**Tuning the lattice parameter b of TiAl6Ni (C2/m) by pressure**

This section determines, by r2SCAN calculations in VASP 6.6.1, the pressure that brings the lattice parameter b of TiAl6Ni (C2/m) to 3.885 Å within 0.005 Å. Only the settings 0, 2.5, 5 and 10 GPa can be computed.

The first run, at 0 GPa, gives 3.913 Å. Present result: too high. Relevant relation: pressure usually shortens the lattice parameters. Next setting: 2.5 GPa. Result at 2.5 GPa: 3.884 Å. The tolerance is met, and no further runs are needed. The search took two runs. Exact 3.885 Å: about 2.41 GPa, by interpolation between runs.